Searching among crystals of space group Pmm2 for a wanted Young's modulus

Which of 14 crystals of space group Pmm2 has a Young's modulus of 93.58 GPa, within 3.00 GPa? To find out, the Young's modulus is calculated for one candidate at a time with EAM in LAMMPS.

The table below lists, for each candidate, the mean nearest-neighbour distance obtained in earlier calculations.

```
candidate     mean nearest-neighbour distance (Å)
Fe3Co2Ni7                                   2.502
AgAuPd2                                     2.791
Fe2NiPt                                     2.543
CoAg3                                       2.778
Ag7Pd                                       2.834
CoAgAu2                                     2.755
CoCu5AgPt                                   2.543
Co3Ni2Pt3                                   2.545
Fe2Co2Ni7Pt                                 2.490
Fe3Ni4Pd2Pt3                                2.537
Cu4Ag3Pt                                    2.670
Co3NiPdPt                                   2.534
Cu2AgAu                                     2.703
Co4Ni3Cu5                                   2.496
```

In earlier results for crystals of space group Pmm2, a larger mean nearest-neighbour distance has mostly been accompanied by a lower Young's modulus. We use this trend to decide which of the candidates to examine.

We start with CoCu5AgPt, for which the calculation gives 103.63 GPa. That result is too high, so a crystal with a larger mean nearest-neighbour distance comes next: Cu4Ag3Pt, whose mean nearest-neighbour distance is 2.670 Å. It gives 96.40 GPa. Because this result meets the target of 93.58 GPa within the tolerance, this crystal is the one the search was after.